Finding the biaxial strain in the (001) plane that gives Al7Cu (C2/m) its target mean nearest-neighbour distance

The question for Al7Cu (C2/m) is at which biaxial strain in the (001) plane its mean nearest-neighbour distance reaches 2.6953 Å, within 0.0030 Å. We answer it with EAM calculations in LAMMPS. Keep in mind that the calculations can only be done at -3.6, -2.4, -1.2 and 0 %.

Starting point: −2.4 %, which gives 2.6643 Å.

So far the result is too low. We know that stretching a crystal usually moves its atoms apart, so that points to −1.2 % as the next setting. It gives 2.6819 Å.

A linear estimate from the last two points puts the target near −0.3 %, so we run the closest setting, 0 %, and get 2.6954 Å.

That is inside the tolerance, so the search stops here after three runs.